### Density of Co2NiPtSi4 (Pm) as a function of biaxial strain in the (001) plane

Calculations with MACE at the MACE-MPA-0 level are used to find the biaxial strain in the (001) plane at which Co2NiPtSi4 (Pm) has a density of 7.99 g/cm³ ± 0.01 g/cm³. No runs are provided outside the set -3, -2, -1 and 0 %.

A first calculation at −2 % gives 8.06 g/cm³. The current value is too high. Since stretching a crystal usually lowers its density, the next setting is −1 %, which gives 7.99 g/cm³. This is within the tolerance, and the search ends.